## Choice of the pressure for a given lattice parameter c of VSnS4 (Cmmm)

We search for the pressure that brings the lattice parameter c of VSnS4 (Cmmm) to 3.707 Å ± 0.001 Å. All runs use PET-OMat-S in UPET 0.3.1. Runs are possible only at 0, 0.5, 1, 1.5 and 2 GPa.

The first run, at 0 GPa, gives 3.714 Å. The last result is too high, and pressure usually shortens the lattice parameters. The next setting is 1 GPa. It yields 3.703 Å. A linear estimate from the last two runs puts the target near 0.64 GPa. We run at 0.5 GPa, the closest setting, and get 3.707 Å. This lies within the tolerance. The search stops here, after three runs.